# Selection among crystals of space group P-4m2 by lattice parameter a

The search covers 11 crystals of space group P-4m2. Its aim is a lattice parameter a of 4.37 Å, within 0.04 Å. Each step is one calculation with vdW-DF-cx in VASP 6.6.1. The candidates and their known mean atomic masses are listed below.

| candidate | mean atomic mass (u) |
|---|---|
| CrFe2Co2Ni7 | 57.7 |
| Sn2PbP2 | 101.3 |
| Fe2Co3Ni3 | 58.1 |
| HgPbTe2 | 165.7 |
| Fe2Co2Ni7Cu | 58.7 |
| HgPbSe2 | 141.4 |
| GeSiC2 | 31.2 |
| Fe2Ni3Pt3 | 109.1 |
| HgPbS2 | 118.0 |
| TiFe2Co2Ni7 | 57.4 |
| FeCo3Ni3Pt | 75.5 |

For crystals of space group P-4m2, the mean atomic mass and the lattice parameter a tend to rise together. A higher mean atomic mass usually means a larger lattice parameter a. The search uses this pattern.

The first candidate is HgPbTe2. Its lattice parameter a comes out as 4.76 Å.

This is above the target. The next candidate should have a lower mean atomic mass. The choice is HgPbSe2 (141.4 u), which gives 4.55 Å.

If the last two results are joined by a straight line, the target corresponds to a mean atomic mass of roughly 120.6 u. Among those not yet calculated, HgPbS2 (118.0 u) is nearest, and the result is 4.39 Å.

This crystal meets the target of 4.37 Å. The search ends here.